Using PBEsol in the unnamed code, we go through 15 crystals that contain ruthenium one at a time, looking for a density of states near the Fermi level of 0.900 states/eV per atom within 0.040 states/eV per atom.

The table below gives the mean atomic mass of each candidate, which is known beforehand.

| candidate | mean atomic mass (u) |
|---|---|
| AlRhRuW (P4mm) | 103.70 |
| Co3RuSi3Ge (R3) | 54.34 |
| ZrPtRuSi2 (I-4m2) | 88.71 |
| PtRu5 (P-6m2) | 116.74 |
| SrZnRuO4 (I4mm) | 45.44 |
| ZrHfRuN3 (P3m1) | 68.80 |
| RuMo (Pmma) | 98.51 |
| Al4Co2CuRu (I4/mmm) | 48.80 |
| Al5NiRu (R3m) | 42.10 |
| NiAgRu2 (I4/mmm) | 92.18 |
| LaRu2Ge2 (I4/mmm) | 97.26 |
| ScRuGe (P-62m) | 72.89 |
| AlRu3W2 (P4/mmm) | 116.31 |
| Sr2ZrRuO6 (I4/m) | 46.35 |
| Ti2Ru3W (P4/mmm) | 97.13 |

Earlier results for crystals that contain ruthenium show that those with a higher mean atomic mass mostly have a higher density of states near the Fermi level. We use this to guide the choice.

First up is ZrHfRuN3, with a density of states near the Fermi level of 0.320 states/eV per atom. Below the target, so we choose PtRu5, whose mean atomic mass of 116.74 u is higher, and obtain 0.908 states/eV per atom. So this is the crystal we wanted, and the search ends here.